# Search for a specified band gap in crystals that contain arsenic

The aim is to find, among 12 crystals that contain arsenic, one whose band gap equals 1.73 eV within 0.06 eV. Candidates are calculated one at a time with G0W0@PBE, using ABINIT 10.8.3. The crystal structures had been relaxed with PBEsol before these calculations. The table below gives the known mean atomic mass for every candidate.

```
candidate	structure	mean atomic mass (u)
RbPb2AsBr2	P-6m2	122.43
Ga2AsP	P3m1	61.34
Al2GaAs2P	P3m1	50.75
AlGa2AsP2	P3m1	50.55
Al3AsP2	P3m1	36.30
Ca3SbAs	Pm-3m	63.38
CaMg2BiAs	P3m1	74.52
GaBAs2	P-4m2	57.59
BAsO4	I-4	24.95
K2Be2BiAs	P-6m2	63.35
AlIn2As3	P3m1	80.23
Mg3As2	P-3m1	44.55
```

Among crystals that contain arsenic, a higher mean atomic mass mostly goes with a smaller band gap, according to earlier results. The search uses this trend.

For AlGa2AsP2, the first candidate, the band gap comes out as 2.07 eV. This is above the target, so a crystal with a higher mean atomic mass is next: Al2GaAs2P, with 50.75 u. It gives 1.73 eV. With a result matching 1.73 eV, this crystal is the one sought, identified after two runs.